Aim: among 9 nitrogen-doped crystals, find one with a substitution energy of 3.66 eV (tolerance 0.10 eV). Each candidate is calculated in turn with SevenNet-0+D3(BJ), using SevenNet.

Change in volume per atom for each candidate, from earlier calculations:

| candidate | crystal structure | defect | change in volume (%) |
|---|---|---|---|
| SnS2 | CdI2 type | N-doped, cell of 27 atoms | -2.51 |
| MgSiO3 | C2/m | N-doped, cell of 30 atoms | 1.38 |
| Y4ZnP4O | P-43m | N-doped, cell of 40 atoms | 0.49 |
| SrTiO3 | cubic perovskite | N-doped, cell of 40 atoms | 0.64 |
| Cu2PHO5 | Pnnm | N-doped, cell of 36 atoms | 0.40 |
| NaTi2BiO6 | C2/m | N-doped, cell of 30 atoms | -1.51 |
| La5YO9 | Cm | N-doped, cell of 30 atoms | 0.64 |
| BiSb3Te4S2 | R3m | N-doped, cell of 30 atoms | -1.99 |
| TiSi2O6 | C2 | N-doped, cell of 36 atoms | 0.61 |

For nitrogen-doped crystals, a larger change in volume per atom has mostly gone with a higher substitution energy in earlier results. This guides the choice here. Run 1: N-doped Y4ZnP4O, with a substitution energy of 3.91 eV. That is above the target. Moved to a smaller change in volume per atom with N-doped Cu2PHO5, at 0.40 %. Result: 3.72 eV. Match found: this is the crystal that was looked for. Search closed.